For Al2GaInO6 (R3), the biaxial strain in the (0001) plane is varied until the mean nearest-neighbour distance reaches 1.9235 Å within 0.0020 Å. All runs use PBE in VASP. The set of permitted settings is limited to -1.6, -0.8, 0, +0.8 and +1.6 %.

The first run, at 0 %, gives 1.9388 Å. The current value is too high. Since stretching a crystal usually moves its atoms apart, the next run uses -1.6 %, which gives 1.9228 Å. That lies within the tolerance, which ends the search.